## Search among crystals that contain indium for a chosen band gap

We searched 12 crystals that contain indium for one with a band gap of 2.03 eV, to within 0.10 eV. Candidates were calculated one after the other with PBE in SIESTA. Before these calculations, the structures were relaxed with a different method, PBEsol.

The following table gives the known mean atomic mass of each candidate.

<table>
<tr><th>candidate</th><th>structure</th><th>mean atomic mass (u)</th></tr>
<tr><td>Ga3InO6</td><td>R-3</td><td>42.0</td></tr>
<tr><td>Ga2In2SbN3</td><td>Pm</td><td>66.6</td></tr>
<tr><td>HfIn2SiO7</td><td>Cm</td><td>49.8</td></tr>
<tr><td>Al3InO6</td><td>R32</td><td>29.2</td></tr>
<tr><td>Sr2MnInO5F</td><td>Pmmm</td><td>44.4</td></tr>
<tr><td>YAlInN3</td><td>P3m1</td><td>45.5</td></tr>
<tr><td>In2SbAs</td><td>F-43m</td><td>106.6</td></tr>
<tr><td>Al3InCu2</td><td>Fmm2</td><td>53.8</td></tr>
<tr><td>ScInN2</td><td>Pmm2</td><td>46.9</td></tr>
<tr><td>InAuPdGe</td><td>P3m1</td><td>122.7</td></tr>
<tr><td>In2O3</td><td>C2/m</td><td>55.5</td></tr>
<tr><td>In2Si2O7</td><td>C2/m</td><td>36.2</td></tr>
</table>

The choice is guided by earlier results for crystals that contain indium: those with a higher mean atomic mass mostly have a smaller band gap.

The search begins with YAlInN3. Its band gap is 1.56 eV. The result falls short of the target, which points to a crystal with a lower mean atomic mass. For In2Si2O7, with 36.2 u, the value is 2.89 eV. A straight line through the last two results puts the target at a mean atomic mass of about 42.2 u. Of the candidates left, Ga3InO6 comes nearest (42.0 u), and it gives 2.03 eV. This crystal is the one we were looking for, and the search ends here.